## Finding the biaxial strain in the (0001) plane at which SnSb2Te4 (R-3m) attains a chosen mean nearest-neighbour distance

The aim here is to find at which biaxial strain in the (0001) plane the mean nearest-neighbour distance of SnSb2Te4 (R-3m) comes to 3.1490 Å, within 0.0030 Å. I answer this with rVV10 calculations in the unnamed plane-wave code. Calculations can be carried out only at the following settings: -2.4, -1.2, 0, +1.2 and +2.4 %.

The first run, at 0 %, gave 3.1231 Å.

The value obtained so far was too low. Since stretching a crystal usually moves its atoms apart, I chose +2.4 % as the next setting, which gave 3.1501 Å. This lies within the tolerance around the target of 3.1490 Å, so I ended the search after two runs.